Target: a band gap of 4.742 eV for Li2TiF6 (P4_2/mnm), within 0.005 eV, to be reached by adjusting the thickness of a film with (001) faces. Runs use PBEsol in VASP. Runs are possible only at 4.5, 8.9, 13.4 and 17.8 Å.

Starting at 8.9 Å: 4.675 eV. Too low. With one point the direction is unknown, so the next run is at 17.8 Å, giving 4.636 eV. Wrong direction. Going to the other side, to 4.5 Å, gives 4.741 eV. Close enough to 4.742 eV, and the search stops here.

Full run list, in order:

```
thickness (Å)  band gap (eV)
8.9                    4.675
17.8                   4.636
4.5                    4.741
```